Search over pressure for Rb2S (antifluorite). Goal: change in volume per atom = -15.15 % within 0.70 %. Runs: PBEsol, ABINIT. Runs are available only at 2, 4, 6 and 8 GPa.

Initial setting 2 GPa, result -8.81 %. Result of the first run is above the target. That run already sat at the limit of the range, so the search can only move one way. 4 GPa gives -14.71 %. The result is close enough to -15.15 %. Search ends.